Searching films that contain oxygen for a given ionisation energy

The question here is which of 15 films that contain oxygen reaches an ionisation energy of 5.01 eV, within 0.20 eV. Candidates are calculated one after the other with r2SCAN, using the unnamed code. The crystal structures had been relaxed with PBEsol before these calculations were made.

Previous calculations provide the band gap of each candidate. They are summarised in the table below.

| candidate | crystal structure | film | band gap (eV) |
|---|---|---|---|
| AlBiO3(11-20) | R3c | 10.7 Å | 2.57 |
| HfGeO4(101) | I4_1/a | 8.8 Å | 3.97 |
| Ca3CdO4(110) | P4/mmm | 9.5 Å | 2.39 |
| MgZn4O5(100) | I-4 | 7.2 Å | 1.72 |
| In2AgAuO4(11-20) | P-6m2 | 4.9 Å | 0.27 |
| Hf2SeO3(001) | – | 10 Å, Se at the surface | 2.64 |
| CdTiO3(10-11) | R-3 | 17.3 Å | 3.31 |
| InCuO2(11-20) | R3m | 3.4 Å | 0.97 |
| SiO2(010) | Pna2_1 | 7.0 Å | 4.24 |
| AlIn2Cu3O6(010) | C2/m | 4.7 Å | 0.43 |
| Bi2SeO2(100) | I4/mmm | 7.7 Å | 1.72 |
| WTeO6(10-10) | R-3 | 7.3 Å | 1.39 |
| ZnSnO3(001) | – | 12 Å, O at the surface | 2.19 |
| LaCoO3(11-20) | R-3c | 8.1 Å | 0.34 |
| SnO2(001) | rutile | 4.8 Å | 0.97 |

Within films that contain oxygen, previous results show a link between the two properties: a larger band gap mostly means a higher ionisation energy. The next candidate is chosen with this in mind.

First, AlBiO3(11-20) is calculated. Its ionisation energy is 6.07 eV.

Too high, so the next choice is MgZn4O5(100), whose band gap is smaller (1.72 eV). The result is 6.20 eV.

MgZn4O5(100) did not follow the rule of thumb: its result lies further from the target. The band gap is therefore not all that matters. The search goes on. To bring the result down, the search picks a crystal with a smaller band gap: AlIn2Cu3O6(010) (0.43 eV). It gives 4.17 eV.

Too low, so the next choice is WTeO6(10-10), whose band gap is larger (1.39 eV). The result is 8.21 eV.

The last result is too high, so a crystal with a smaller band gap is next: InCuO2(11-20), whose band gap is 0.97 eV. It gives 5.14 eV.

This is the crystal that was looked for, found after five runs.